### Crystals that contain nickel: search by density of states near the Fermi level

Target: density of states near the Fermi level = 0.393 states/eV per atom ± 0.030 states/eV per atom. Candidates: 15 crystals that contain nickel. Method: r2SCAN in GPAW 26.7.0, one candidate per run.

The table lists the mean nearest-neighbour distance of each candidate as obtained in earlier calculations.

| candidate | structure | mean nearest-neighbour distance (Å) |
|---|---|---|
| CoNiPtSi6 | Imm2 | 2.3324 |
| Ni4CuAuSn2 | Amm2 | 2.5798 |
| VNiSi | half-Heusler | 2.3638 |
| Al3NiRh2 | P-3m1 | 2.5363 |
| Nb2NiPt | P2/m | 2.6671 |
| Ni3Cu3Sn2 | R3m | 2.5557 |
| CoNiPt2Si4 | Pm | 2.3218 |
| Al3NiCuPt | Amm2 | 2.5281 |
| NiPdSiGe | Pm | 2.3609 |
| NiAs | NiAs type | 2.4309 |
| NiTe | NiAs type | 2.6469 |
| CoNiGe2 | Pmn2_1 | 2.3183 |
| Hf2NbNiSi4 | Pm | 2.4527 |
| Al4CoNiPt2 | Pm | 2.4515 |
| NiPtSi2 | Pmn2_1 | 2.3497 |

Rule from earlier results, limited to crystals that contain nickel: a larger mean nearest-neighbour distance mostly goes with a higher density of states near the Fermi level. This rule guides the choice.

Calculation begins with Al3NiRh2, which gives 0.602 states/eV per atom.

Too high. Next: Al4CoNiPt2, with a smaller mean nearest-neighbour distance (2.4515 Å). Result: 0.286 states/eV per atom.

A linear estimate gives about 2.4802 Å for the mean nearest-neighbour distance required. Among the candidates not yet calculated, Hf2NbNiSi4 is closest at 2.4527 Å. Its result is 0.450 states/eV per atom.

The closest result, 0.450 states/eV per atom, belongs to Hf2NbNiSi4. According to the results and the rule that guided the search, the wanted crystal should have a mean nearest-neighbour distance of at least 2.4515 Å and at most 2.4527 Å. Since no untried candidate lies in this range, the search ends here, after three runs.